Candidates are taken from 9 crystals of space group R3 that contain germanium and calculated one by one with SevenNet 0.13.0 at the SevenNet-0 level, until one has a formation energy within 0.1000 eV/atom of -0.5744 eV/atom. Earlier calculations give the following volume per atom for each candidate.

| candidate | volume per atom (Å³) |
|---|---|
| Mg2TiGeO6 | 10.27 |
| Cd2Ge2N3Cl3 | 17.37 |
| Cd2Ge2I3N3 | 26.13 |
| AlInGeSnO6 | 11.98 |
| Cu2GeSnO6 | 11.18 |
| Mg2ZrGeO6 | 11.01 |
| Mg2SiGeO6 | 9.59 |
| Ge3Sn3N8 | 13.59 |
| Mg2HfGeO6 | 10.91 |

In earlier results for crystals of space group R3 that contain germanium, volume per atom and formation energy mostly rise together: a larger volume per atom means a higher formation energy. This informs which candidate is tried.

First calculated: Ge3Sn3N8, with a formation energy of 0.1502 eV/atom. The value is too high. Mg2TiGeO6, whose volume per atom is smaller at 10.27 Å³, is calculated next and gives -2.5233 eV/atom. Linear estimate from the last two results: volume per atom ≈ 12.69 Å³. Nearest remaining candidate: AlInGeSnO6 (11.98 Å³), result -1.7802 eV/atom. The search ended without a match. Based on the results so far and the rule that guided the search, the wanted crystal should have a volume per atom between 11.98 Å³ and 13.59 Å³. None of the untried candidates lies in that range. The closest result was that of Ge3Sn3N8, at 0.1502 eV/atom.